MoB (Cmcm): Fermi velocity controlled by biaxial strain in the (001) plane

Question: at which biaxial strain in the (001) plane does the Fermi velocity of MoB (Cmcm) reach 5.79 ×10⁵ m/s, within 0.03 ×10⁵ m/s? Calculations with r2SCAN in the unnamed plane-wave code answer it. The accessible settings are limited to -1.6, -0.8, 0, +0.8 and +1.6 %.

The first run, at −1.6 %, gives 6.38 ×10⁵ m/s. The value from the first run, taken at an end of the range, is too high. This leaves the settings on one side only, and 0 % comes next, giving 6.10 ×10⁵ m/s. The last two runs give a linear estimate of about +1.77 %. At +1.6 %, the nearest available setting, the result is 5.80 ×10⁵ m/s. That is within the tolerance. The search stops here, after three runs.